We want to find, among 12 crystals that contain niobium, a crystal with a maximum zone-centre phonon frequency without LO shift of 204 cm⁻¹, allowing 20 cm⁻¹ either way. The maximum zone-centre phonon frequency without LO shift is calculated one candidate after another with MACE-MPA-0 in MACE.

From earlier calculations we have the mean nearest-neighbour distance for each candidate. These values are shown below.

| candidate | structure | mean nearest-neighbour distance (Å) |
|---|---|---|
| ZrNbNO3 | P2_1 | 2.0362 |
| Hf3NbO8 | Cmmm | 2.1840 |
| TiNbO4 | Pnc2 | 1.9562 |
| TiNb2N3 | P-6m2 | 2.1953 |
| Hf3NbO8 | P4/mmm | 2.1843 |
| ZrTa2NbSi8 | Amm2 | 2.5259 |
| Ba4NbInO8 | C2/m | 2.2483 |
| ZrNb3Si4 | Pmm2 | 2.6074 |
| TaNbP2 | P-6m2 | 2.5155 |
| HfNbO4 | P2_1 | 2.0773 |
| NbSi2 | Cmcm | 2.5320 |
| TiNbSe4 | P-4m2 | 2.6159 |

Earlier results for crystals that contain niobium show that mean nearest-neighbour distance and maximum zone-centre phonon frequency without LO shift mostly move in opposite directions, so that a larger mean nearest-neighbour distance tends to go with a smaller value of maximum zone-centre phonon frequency without LO shift. We use this to guide the choice among the candidates.

The first candidate is Hf3NbO8 (P4/mmm), and its maximum zone-centre phonon frequency without LO shift comes out as 682 cm⁻¹. This is too high, so we turn to a crystal with a larger mean nearest-neighbour distance: TiNbSe4, whose mean nearest-neighbour distance is 2.6159 Å. It gives 181 cm⁻¹. The straight line through the two latest results meets the target at a mean nearest-neighbour distance of about 2.5961 Å. Among the remaining crystals ZrNb3Si4, with 2.6074 Å, is closest, and its result is 362 cm⁻¹. We now check whether any candidate remains worth computing. The results collected so far, interpreted through the rule that guided the search, indicate that the wanted crystal has a mean nearest-neighbour distance between 2.6074 Å and 2.6159 Å. Among the untried candidates there is none with a mean nearest-neighbour distance in that range, so the search for 204 cm⁻¹ ends here after three runs. The closest value we reached was 181 cm⁻¹, belonging to TiNbSe4.